Goal for YPtSb (half-Heusler): find the pressure at which its isotopically pure lattice thermal conductivity at 300 K reaches 6.08 W/(m K), within 0.05 W/(m K). We calculate this with PBEsol in VASP. The available settings are limited to 0, 0.5, 1, 1.5 and 2 GPa, and the answer must be sought among these.

At 0 GPa the first run comes out at 5.32 W/(m K).

First run was at the edge of the available settings, and the value fell short. That leaves only settings on one side to try. Running 1 GPa next: 5.81 W/(m K).

The linear estimate says about 1.55 GPa. We ran the nearest available setting, 1.5 GPa, and got 6.07 W/(m K).

That is within the tolerance, so the search stops here after three runs.

The table below collects the runs above, oldest first.

| pressure (GPa) | lattice thermal conductivity at 300 K, single isotopes (W/(m K)) |
|---|---|
| 0 | 5.32 |
| 1 | 5.81 |
| 1.5 | 6.07 |